# Searching films that contain silicon for a wanted ionisation energy

The question was which of 11 films that contain silicon had an ionisation energy of 5.105 eV, within 0.100 eV. We calculated the ionisation energy one candidate at a time, with PBE in CP2K 2026.2. The band gap of every candidate was already known from earlier calculations. Here they are.

```
candidate         crystal structure                    film  band gap (eV)
K2SiF6(110)                   Fm-3m                  11.7 Å           6.73
Si4GeC(11-20)                  P3m1                   3.6 Å           0.52
TiSiO4(010)                    Cmmm                   9.6 Å           0.53
TiSiC2(11-20)                  P3m1                   4.9 Å           0.38
GeSiC2(110)                   I-42d         7.9 Å, H-capped           2.32
SiGeC(11-20)                   P3m1                  10.0 Å           0.19
SnSiO4(010)                    Cmmm                  13.0 Å           1.39
LaNbSi2O8(100)                I-4m2                  10.4 Å           2.30
SiGe2(100)                     C2/m         6.0 Å, H-capped           1.46
Y2Si2O7(110)                   C2/m                   5.4 Å           3.69
Si2Ge2PN3O2(100)                  –  10 Å, P at the surface           1.89
```

Among films that contain silicon, a larger band gap had mostly gone with a higher ionisation energy in earlier results. We used this to choose. TiSiC2(11-20) was calculated first. The ionisation energy was 4.173 eV. Below the target. A crystal with a larger band gap was needed. We took SiGe2(100) (1.46 eV), which gave 4.611 eV. The linear estimate gave a band gap of about 2.68 eV. GeSiC2(110), at 2.32 eV, was the nearest candidate left. Its result was 4.829 eV. A straight line through the last two results put the target at a band gap of about 3.41 eV. Of the crystals left, Y2Si2O7(110) came nearest, with 3.69 eV. It gave 6.160 eV. The search ended without a match. The results so far and the search rule put the wanted band gap between 2.32 eV and 3.69 eV. No untried candidate lay in that range. The closest result was that of GeSiC2(110), at 4.829 eV.